## Selecting among crystals of space group R-3m that contain oxygen by minimum direct gap

The aim is to find, among 12 crystals of space group R-3m that contain oxygen, a crystal whose minimum direct gap comes to 1.02 eV within 0.20 eV. The minimum direct gap of one candidate at a time is calculated with PBEsol in VASP.

The following table lists the candidates together with their formation energy, which earlier calculations had already provided.

| candidate | formation energy (eV/atom) |
|---|---|
| MgGeO2 | -1.6987 |
| Sc3NO3 | -3.0835 |
| Sc3Zn2GaO8 | -2.6981 |
| ScAgO2 | -2.3479 |
| Mg3Cd2O5 | -2.0773 |
| Rb2ZnSeSO6 | -1.5047 |
| SrZr2Nb2Pb2O12 | -2.7231 |
| Mg2Al3GaO8 | -2.8785 |
| SrCa2P2O8 | -2.9833 |
| Ba2SrP2O8 | -3.0068 |
| YZnPO | -1.9433 |
| GaHO2 | -0.8171 |

Since earlier results for crystals of space group R-3m that contain oxygen show that those with a higher formation energy mostly have a smaller minimum direct gap, the formation energy served as a guide in choosing the next candidate.

Calculating SrCa2P2O8 first yields a minimum direct gap of 5.44 eV. Being above the target, this calls for a higher formation energy. The next candidate is therefore GaHO2, whose formation energy of -0.8171 eV/atom leads to 1.09 eV. This crystal is therefore the one the search was looking for, found after two runs.